The biaxial strain in the (0001) plane is adjusted until the mean nearest-neighbour distance of SiC (R3m) lies within 0.001 Å of 1.865 Å. Each run uses PBEsol as implemented in VASP. The calculations are available only at the following settings: -1.6, -0.8, 0, +0.8 and +1.6 %.

Starting at 0 %, the calculation returns 1.886 Å.

The value obtained so far was too high. It is known that stretching a crystal usually moves its atoms apart. The next run therefore used -0.8 %, on the side this points to. It gave 1.875 Å.

A straight line through the last two runs reaches the target at about -1.53 %. The nearest available setting is -1.6 %, which gives 1.864 Å.

This result lies within the tolerance, so the search ends here.